The question for this entry: which of 11 crystals that contain sulfur has a longitudinal speed of sound of 3.12 km/s, within 0.09 km/s? We calculate the longitudinal speed of sound with PBE+D4 in CP2K 2026.2, one candidate at a time. From earlier calculations we already know the volume per atom of every candidate. Here they are:

| candidate | volume per atom (Å³) |
|---|---|
| Cd4Se3S (P-43m) | 28.1 |
| ZnHgS2 (P-4m2) | 22.6 |
| Zn3HgSe2S2 (P3m1) | 22.8 |
| Cd4SeS3 (P-43m) | 26.4 |
| Cd2SeS (P-4m2) | 27.2 |
| CdHgTeS (Pmm2) | 30.3 |
| Zn2SeS (P-4m2) | 21.2 |
| La2Se2S (P-6m2) | 34.4 |
| CdS (zinc blende) | 25.6 |
| Li4SeS (R-3m) | 16.4 |
| Li2S (antifluorite) | 14.9 |

Among crystals that contain sulfur, a larger volume per atom mostly goes with a lower longitudinal speed of sound, according to earlier results. This tells us where to look first.

We start with CdS, which gives 4.10 km/s.

The result is above the target. We move to a larger volume per atom and pick CdHgTeS (30.3 Å³), which gives 3.09 km/s.

This is within the tolerance, so the search ends with this crystal after two runs.